This brief looks for the share of Si replaced by Nb at which Si3N4 (P6_3/m) has a gap between filled and empty levels of 0.02 eV, to within 0.01 eV. The calculations use PBEsol and are run with the unnamed plane-wave code. For reference, the available settings are 0, 4.17, 8.33 and 16.67 %, and no others.

Starting at 16.67 %, the calculation gives 0.00 eV. Since the first run already used the outermost setting and fell short, only one side of the range is left to try. With 4.17 %, the value comes out at 0.46 eV. The target lies between the results at 4.17 % and 16.67 %, so the next run is at 8.33 %, between the two. It gives 0.05 eV. Neither 8.33 % nor 16.67 % gives a result within the tolerance, although the target of 0.02 eV lies between them and they are neighbours. The closer of the two is 16.67 %, at 0.00 eV. Linear interpolation puts the target at about 13.3 %.

All runs described so far appear in the following table, in the order they were carried out.

| share replaced (%) | gap between filled and empty levels (eV) |
|---|---|
| 16.67 | 0.00 |
| 4.17 | 0.46 |
| 8.33 | 0.05 |